**Screening crystals of space group I-42m for a target band gap**

Among 11 crystals of space group I-42m, I look for one whose band gap is 1.03 eV within 0.04 eV. Each candidate gets its own vdW-DF3-opt2 calculation in Quantum ESPRESSO.

For each candidate, the formation energy from earlier calculations is:

```json
[
  {"candidate": "HfBeAg2S4", "formation energy (eV/atom)": -0.8507},
  {"candidate": "Zn2AlAgSe4", "formation energy (eV/atom)": -0.6653},
  {"candidate": "BeAg2GeS4", "formation energy (eV/atom)": -0.4833},
  {"candidate": "AlAgHg2Se4", "formation energy (eV/atom)": -0.3935},
  {"candidate": "GaCd2AgS4", "formation energy (eV/atom)": -0.6500},
  {"candidate": "BeAg2SnS4", "formation energy (eV/atom)": -0.5022},
  {"candidate": "In2CdSiAs4", "formation energy (eV/atom)": -0.1343},
  {"candidate": "CdAu2SnS4", "formation energy (eV/atom)": -0.2647},
  {"candidate": "CdCu2SnS4", "formation energy (eV/atom)": -0.5023},
  {"candidate": "GaCd2AgSe4", "formation energy (eV/atom)": -0.5101},
  {"candidate": "BeAg2PbS4", "formation energy (eV/atom)": -0.3966}
]
```

In earlier results for crystals of space group I-42m, the band gap mostly went down when the formation energy went up. This guides the search.

The search begins with GaCd2AgS4. Its band gap is 0.81 eV. That is too low, so I take a crystal with a lower formation energy next: Zn2AlAgSe4, whose formation energy is -0.6653 eV/atom. It gives 1.05 eV. This is the crystal I was looking for, so the search ends here.